### Screening films with (11-20) faces by surface energy

Goal: among 10 films with (11-20) faces, one with a surface energy of 0.478 J/m², within 0.060 J/m². The surface energy is calculated per candidate with MACE-MPA-0 in MACE. For each candidate the mean nearest-neighbour distance is already known from previous calculations, as shown below.

```
candidate         crystal structure    film  mean nearest-neighbour distance (Å)
VSiC2(11-20)                   P3m1   6.2 Å                               1.8491
TaVN2(11-20)                  P-6m2   5.7 Å                               1.9791
PdRuSi4(11-20)                 R-3m   8.1 Å                               2.4406
CoCu3(11-20)                   R-3m   3.7 Å                               2.4205
CaIn2(11-20)               P6_3/mmc   4.9 Å                               3.1061
HfB2(11-20)                  P6/mmm   6.3 Å                               1.9592
LiTaO3(11-20)                   R3c   5.2 Å                               1.8838
TaNbAg2O6(11-20)                R-3  10.9 Å                               1.9760
Ca2IN(11-20)                   R-3m   7.5 Å                               2.5285
Cd5Se2S3(11-20)                 R3m   4.3 Å                               2.5222
```

Earlier results for films with (11-20) faces show that those with a larger mean nearest-neighbour distance mostly have a lower surface energy. This guides the choice of the next candidate.

The search begins with VSiC2(11-20), which gives 2.100 J/m². The value is too high. Ca2IN(11-20), with a larger mean nearest-neighbour distance of 2.5285 Å, comes next and gives 0.535 J/m². This is the crystal the search was looking for.